## Candidates among films that contain tellurium for a required ionisation energy

The task is to find, among 11 films that contain tellurium, one whose ionisation energy equals 4.698 eV within 0.030 eV. Each candidate is calculated in turn with the unnamed code at the r2SCAN level.

The band gap of each candidate is known from earlier calculations and is listed in the following table.

| candidate | crystal structure | film | band gap (eV) |
|---|---|---|---|
| TeO2(100) | P4_12_12 | 9.7 Å | 3.34 |
| Zn4CdTe4Se(100) | Imm2 | 8.6 Å | 2.17 |
| Mg2Cd2HgTeSe4(100) | C2 | 4.8 Å | 1.65 |
| Ga2GeTe(110) | I-42d | 4.2 Å | 1.39 |
| ZnBe3Te2S2(11-20) | R3m | 5.8 Å | 1.98 |
| Cd2Hg2Te3Se(11-20) | R3m | 11.6 Å | 0.91 |
| HgTe(110) | zinc blende | 9.2 Å | 0.98 |
| Zn5Te4Se(11-20) | R3m | 4.2 Å | 2.88 |
| Sc2GeTe3Se(010) | Imm2 | 11.6 Å | 0.56 |
| Zn2CdHg2Te5(010) | Imm2 | 4.5 Å | 1.79 |
| Ag2GeTeS2(100) | Imm2 | 4.1 Å | 1.67 |

In earlier results for films that contain tellurium, the band gap and the ionisation energy mostly rise together: a larger band gap is accompanied by a higher ionisation energy. The choice of candidates follows this trend. Starting with Ga2GeTe(110), the result is 5.251 eV. The value exceeds the target. Next, Sc2GeTe3Se(010) is chosen for its smaller band gap (0.56 eV), and 4.707 eV is obtained. The crystal looked for is thus identified, its result matching the target of 4.698 eV.